# Which of the crystals that contain manganese has the desired elastic constant C11?

To find an elastic constant C11 of 153 GPa, within 10 GPa, among 11 crystals that contain manganese, I ran PBEsol calculations in VASP for one candidate after another. The volume per atom of each candidate is known from earlier calculations and is listed below.

| candidate | volume per atom (Å³) |
|---|---|
| Mn3Ge (Cu3Au type) | 11.6 |
| Cs2MnCl6 (Fm-3m) | 28.7 |
| Mn3InC (Pm-3m) | 11.5 |
| MnFeNiPd (P4mm) | 12.5 |
| Ba2MnTeO6 (Fm-3m) | 13.6 |
| MnNiAs2O6 (R3m) | 11.8 |
| MnCr3AlGa (P4mm) | 11.9 |
| SrCaMn2O6 (Fm-3m) | 10.6 |
| MnCo3 (Cu3Au type) | 10.1 |
| MnZn2 (P4/mmm) | 16.1 |
| Mn3GaN (Pm-3m) | 10.4 |

For crystals that contain manganese, previous results indicate that the volume per atom and the elastic constant C11 tend to move in opposite directions: where the volume per atom is larger, the elastic constant C11 is mostly lower. This informs the order of candidates.

Starting with Mn3InC, the result is 404 GPa. Since the result is above the target, I chose a crystal with a larger volume per atom, namely MnZn2 (16.1 Å³), which gave 149 GPa. With this result, the crystal sought has been found, after two runs.